Goal of this search: a volume per atom of 21.466 Å³ for Cd4Se3S (Pm-3m), with a tolerance of 0.040 Å³. The setting varied is biaxial strain in the (001) plane. Calculations use PBEsol in VASP. For this search, the available settings are -1, 0, +1 and +2 %. Values in between cannot be calculated.

The search begins at 0 %, with a result of 21.737 Å³.

Our value is too high. Because stretching a crystal usually gives it more volume, the search moves toward −1 %. That run gives 21.466 Å³.

This is within the tolerance. The search ends.